For Ru6WMo (P-6m2), I searched for the strain along [0001] under uniaxial stress that sets its transverse strain to 0.388 %, within 0.060 %, using PBE in VASP 6.6.1. Only the following settings could be computed: -2, -1, +1 and +2 %.

At -2 %, the result is 0.556 %.

So far the value was too high. It is well established that a crystal that is stretched in one direction usually shrinks across it, so the next setting to try was -1 %, and it gave 0.264 %.

No available setting meets the target of 0.388 % within the tolerance. It sits between the results for -2 % and -1 %, which are neighbours, and the nearer one is -1 % at 0.264 %. Interpolating linearly between the two puts the target at about -1.4 %.